### Minimum direct gap among crystals of space group C2/m

We look among 13 crystals of space group C2/m for one with a minimum direct gap of 4.98 eV, within 0.20 eV. Each candidate is calculated separately with PBE0@PBE in GPAW. The structures used here were not relaxed with the same method: they had been relaxed with PBE beforehand. Below is the mean atomic mass of each candidate, known before the search starts.

```
candidate,mean atomic mass (u)
In2Si2O7,36.16
Ba2LaNbSe6,98.03
Rb2GeS3,56.62
Y2Si2O7,31.45
Ba2LaNbS6,69.88
Na2CO3,17.66
Hf2In2O7,63.51
Ba2LaNbO6,60.25
ZnSnO3,46.42
AgPS3,47.00
ZnAg2SnO4,57.98
Lu2Si2O7,47.10
SiSn3O8,42.68
```

For crystals of space group C2/m, earlier results suggest a simple rule: a higher mean atomic mass usually means a smaller minimum direct gap. We let this rule steer the search.

Our first candidate, Ba2LaNbO6, gives 5.78 eV.

That is too high, so the next candidate has a higher mean atomic mass: Ba2LaNbS6, with 69.88 u. It gives 2.54 eV.

A linear estimate from the last two points suggests a mean atomic mass near 62.63 u. The closest remaining candidate is Hf2In2O7, at 63.51 u, which gives 4.89 eV.

This crystal matches the target of 4.98 eV, and the search ends after three runs.